This search looks for the pressure that brings the minimum direct gap of AlB3As2N2 (Pmm2) to 1.355 eV within 0.020 eV, using GPAW with HSE06@PBE. The structures used here were relaxed beforehand with rev-vdW-DF2. Calculations are possible at 0, 2, 4 and 6 GPa, and at no other settings.

Our first setting is 0 GPa, which gives 1.703 eV. With the first run at the end of the range already too high, every remaining candidate lies on one side. The workflow picks 4 GPa and obtains 1.486 eV. The last two results, joined by a straight line, point to about 6.4 GPa. Running at the nearest available setting, 6 GPa, gives 1.361 eV. This is within the tolerance of the target, so the search stops here.